Finding a crystal with the wanted band gap among crystals of space group I-4

Using PBE in CP2K 2026.2, I went through 10 crystals of space group I-4 one at a time to find one with a band gap of 2.2 eV, allowing 0.1 eV. I used structures that had been relaxed beforehand with PBEsol.

I already had the mean atomic mass for all candidates:

```json
[
  {"candidate": "TlAgSn2P4", "mean atomic mass (u)": 84.20},
  {"candidate": "BaCaTiSnO6", "mean atomic mass (u)": 44.00},
  {"candidate": "HfSi4GeP8", "mean atomic mass (u)": 43.66},
  {"candidate": "LiIn2CuSe4", "mean atomic mass (u)": 77.00},
  {"candidate": "LiIn2AuSe4", "mean atomic mass (u)": 93.68},
  {"candidate": "LaScAlBiO6", "mean atomic mass (u)": 51.58},
  {"candidate": "LiZnPO4", "mean atomic mass (u)": 23.90},
  {"candidate": "InCuSn2P4", "mean atomic mass (u)": 67.46},
  {"candidate": "LiIn2AgSe4", "mean atomic mass (u)": 82.54},
  {"candidate": "In2CuTe4", "mean atomic mass (u)": 114.80}
]
```

Earlier results for crystals of space group I-4 showed that those with a higher mean atomic mass mostly had a smaller band gap, so I used that to guide the choice.

First I calculated LiIn2CuSe4. Its band gap was 0.5 eV. The result fell short, so the next pick was BaCaTiSnO6, which has a lower mean atomic mass (44.00 u). That gave 2.9 eV. A straight line through the last two results put the target at a mean atomic mass of about 53.62 u. Of the crystals left, LaScAlBiO6 came nearest (51.58 u), and it gave 2.2 eV. The result was within the tolerance, so the search among the crystals ended here after three runs.